## How I picked one of the crystals of space group Fm-3m for its static permittivity

Which of 8 crystals of space group Fm-3m has a static permittivity of 7, within 1? I worked through them one at a time with r2SCAN+D3(BJ) calculations in the unnamed code. Earlier calculations give the band gap of each candidate, listed in the table below.

| candidate | band gap (eV) |
|---|---|
| Sr2ZrPdO6 | 1.767 |
| Cs2SiF6 | 8.203 |
| Ba2YSbO6 | 4.864 |
| K2MgZnF6 | 6.612 |
| Sr2SiGeO6 | 2.226 |
| Ba2ZrPdO6 | 1.498 |
| Ba2LaSbO6 | 4.959 |
| Ba2LuSbO6 | 4.508 |

For crystals of space group Fm-3m, earlier results show that those with a larger band gap mostly have a lower static permittivity, so I used that to guide the choice. I began with Sr2SiGeO6. Its static permittivity comes out at 18. Since the value is too high, the next choice is Ba2LaSbO6, whose band gap is larger at 4.959 eV. The result is 34. That result for Ba2LaSbO6 goes against the trend, so the band gap alone doesn't decide it. I continued from this point. With the value too high, the next candidate is Cs2SiF6, with a larger band gap (8.203 eV). It yields 5. To bring the value up, K2MgZnF6 is chosen for its smaller band gap (6.612 eV). Result: 7. That matches 7, so this is the crystal I was after, found in four runs.